Which strain along [010] under uniaxial stress brings the minimum direct gap of TaNbO5 (Pmn2_1) to 2.49 eV, give or take 0.01 eV? The answer comes from LDA calculations in Quantum ESPRESSO. The data set covers -1, -0.5, 0, +0.5 and +1 % and no intermediate settings.

At 0 %, the starting run gives 2.62 eV.

Too high so far. A single point cannot tell which way the value moves, so another run is made at −1 %, giving 2.49 eV. That result is close enough to 2.49 eV, and the search stops after two runs.